### The share of Sb replaced by As at which GaIn4Sb5 (Imm2) reaches a target Debye temperature

We look for the share of Sb replaced by As at which the Debye temperature of GaIn4Sb5 (Imm2) reaches 221 K within 2 K, and answer this with PET-OMat-S calculations in UPET. Calculations are possible at 40, 60, 80 and 100 % and at no intermediate or further settings.

We start at 40 % and obtain 212 K. A first result below the target at the outermost setting leaves only one direction open. The search therefore turns to 60 % and finds 222 K. This is close enough to the target of 221 K, which ends the search after two runs.